## Minimum direct gap of LiZnP (half-Heusler) as a function of biaxial strain in the (001) plane

Target: a minimum direct gap of 1.39 eV (tolerance 0.02 eV) for LiZnP (half-Heusler), adjusted through the biaxial strain in the (001) plane. Method: PBEsol, VASP 6.6.1. Within this data set, the setting takes the values -2, -1, 0, +1 and +2 % only.

The initial calculation at 0 % yields 1.63 eV.

Too high. With only one run, the direction is unknown, so -2 % was tried next. The result is 1.74 eV.

The value departed further from the target. The next run was therefore made at +1 %, on the other side, and yields 1.51 eV.

A linear estimate based on the last two runs gives about +2.6 %. Of the available settings, +2 % is closest. It yields 1.38 eV.

The result agrees with the target of 1.39 eV within the tolerance, so no further runs were made.